Search over biaxial strain in the (0001) plane for a wanted maximum zone-centre phonon frequency without LO shift of MgCdS2 (R-3m)

The maximum zone-centre phonon frequency without LO shift of MgCdS2 (R-3m) is to reach 276.7 cm⁻¹ within 0.7 cm⁻¹. The biaxial strain in the (0001) plane needed is found by calculations with PBE in VASP 6.6.1. Calculations can be run at -1.5, -0.75, 0, +0.75 and +1.5 % and at no other settings.

At 0 % the value is 272.9 cm⁻¹. The value is too low, and the direction is not yet known. A second run at -1.5 % gives 279.9 cm⁻¹. A straight line through the last two runs reaches the target at about -0.81 %. The nearest available setting, -0.75 %, gives 276.4 cm⁻¹. With 276.4 cm⁻¹ at -0.75 %, the target of 276.7 cm⁻¹ is met after three runs.

All runs, in the order made:

```
strain (%)  max. phonon at Γ, no LO shift (cm⁻¹)
0                                          272.9
-1.5                                       279.9
-0.75                                      276.4
```